The target is a mean nearest-neighbour distance of 2.911 Å, within 0.040 Å, among 10 crystals that contain cadmium. Each candidate's mean nearest-neighbour distance is calculated in turn with PBEsol in VASP. The mean atomic mass of each candidate is already known and is listed below.

| candidate | structure | mean atomic mass (u) |
|---|---|---|
| MnCd3 | P4/mmm | 98.04 |
| BaCdF4 | P4/mmm | 54.29 |
| CsCdP3O6 | R3 | 39.48 |
| ZnCd2Hg2S5 | Imm2 | 85.17 |
| Zn2CdO3 | P31m | 48.53 |
| Li2CdAg | F-43m | 58.54 |
| ZnCd3Se4 | Pc | 89.81 |
| ZnCdC4S4N4 | I-4 | 29.29 |
| Cd5PbTeSeS4 | Cm | 92.01 |
| SrCdSnH2 | P3m1 | 64.15 |

Earlier results for crystals that contain cadmium point to a rule that holds for most of them: a higher mean atomic mass goes with a larger mean nearest-neighbour distance. The candidates were picked on that basis.

The first candidate is Li2CdAg, with a mean nearest-neighbour distance of 2.799 Å. Below the target. SrCdSnH2 has a higher mean atomic mass, 64.15 u, and gives 2.043 Å. Against the rule of thumb, SrCdSnH2 moved the value away from the target. The mean atomic mass evidently does not decide alone. I continued from there. Since the value is too low, the next choice is MnCd3, whose mean atomic mass is higher at 98.04 u. The result is 2.928 Å. That meets the target of 2.911 Å, and the search stops after three runs.